At what pressure does Sr2ZrTiO6 (P4/mmm) attain a minimum direct gap of 2.575 eV, to within 0.010 eV? Calculations with PBE in ABINIT 10.8.3 are used to answer this. Within this study, a crystal can be evaluated at 0, 5, 10 and 15 GPa only.

Starting at 0 GPa, one obtains 2.441 eV. The initial calculation was made at an extreme setting and produced a value below the target. This leaves only settings on one side, and the search proceeds to 5 GPa, for which the result is 2.515 eV.

A straight line through the last two results reaches the target at about 9.1 GPa. The nearest available setting, 10 GPa, gives 2.579 eV. The target of 2.575 eV is thereby met within the tolerance, and the search stops here.